## The biaxial strain in the (100) plane required for a target mean nearest-neighbour distance in Co3Pt2Si10 (I4/mmm)

We sought the biaxial strain in the (100) plane at which the mean nearest-neighbour distance of Co3Pt2Si10 (I4/mmm) reaches 2.340 Å within 0.001 Å, using PET-OMat-S calculations in UPET 0.3.1. Calculations are available only at the following settings: -1.5, -1, -0.5 and 0 %.

The search started at 0 % with a result of 2.345 Å.
It is known that stretching a crystal usually moves its atoms apart. As the value so far was too high, the search moved to -0.5 %, where the result was 2.340 Å.
This lies within the tolerance of the target value, and the search therefore stops here.